**Tuning the density of InN (wurtzite) by biaxial strain in the (0001) plane**

Aim: find the biaxial strain in the (0001) plane at which InN (wurtzite) has a density of 6.65 g/cm³, within 0.02 g/cm³. The runs use PET-MAD-S 1.6 in UPET. Worth bearing in mind that runs are limited to -3, -1.5, 0, +1.5 and +3 %.

The first run, at 0 %, gives 6.88 g/cm³. Current result too high. Physically, stretching a crystal usually lowers its density. That points towards +1.5 %, which returns 6.76 g/cm³. The last two runs, joined by a straight line, point to roughly +2.9 %. Running at +3 %, the nearest available, gives 6.66 g/cm³. That is within the tolerance of the target, so the search stops here after three runs.